Among 12 films with (010) faces, the aim is to find one whose band gap is 1.145 eV, within 0.070 eV. Each candidate is calculated in turn with PBE using VASP. The candidates and their mean nearest-neighbour distance, as found in earlier calculations, are as follows.

| candidate | crystal structure | film | mean nearest-neighbour distance (Å) |
|---|---|---|---|
| LuSc2N3(010) | Immm | 4.6 Å | 2.1671 |
| Sc3AlInN5(010) | Imm2 | 9.0 Å | 2.1732 |
| BaPb(010) | Cmcm | 12.9 Å | 3.4389 |
| TiW(010) | Cmmm | 13.7 Å | 2.7135 |
| Zn2Cd3TeSe4(010) | Cm | 4.3 Å | 2.5122 |
| BiSb3Te5Se(010) | Cm | 4.3 Å | 2.7584 |
| Ga3AsP2(010) | Imm2 | 17.8 Å | 2.3901 |
| Hg3TeSe2(010) | Imm2 | 20.4 Å | 2.7083 |
| Cs2ZrAsP(010) | Immm | 10.7 Å | 2.9459 |
| GaCuSeS(010) | Cc | 7.8 Å | 2.2930 |
| GaIn2Sb2P(010) | Imm2 | 20.0 Å | 2.6095 |
| GeSnO4(010) | P2_1/c | 7.0 Å | 1.9047 |

Earlier results for films with (010) faces show that those with a larger mean nearest-neighbour distance mostly have a smaller band gap. This guides the choice of the next candidate.

The search starts with Ga3AsP2(010), whose band gap comes out as 0.970 eV. That is too low, so a crystal with a smaller mean nearest-neighbour distance comes next: GaCuSeS(010), whose mean nearest-neighbour distance is 2.2930 Å. It gives 1.163 eV. With this result the target is met, and the search among the crystals is complete.